The target is a strain normal to the plane of -1.227 % for SiGe4Sn3 (Cm), to within 0.100 %. The setting varied is biaxial strain in the (001) plane, and each run uses GFN1-xTB in tblite. Of all possible settings, only -1, -0.5, +0.5 and +1 % are covered by calculations.

At +0.5 %, the starting point, the result is -0.597 %. It is known that a crystal that is stretched in a plane usually gets thinner across it. With the current value too high, the next run uses +1 % and yields -1.197 %. With that, the result lies within the tolerance, and the search stops after two runs.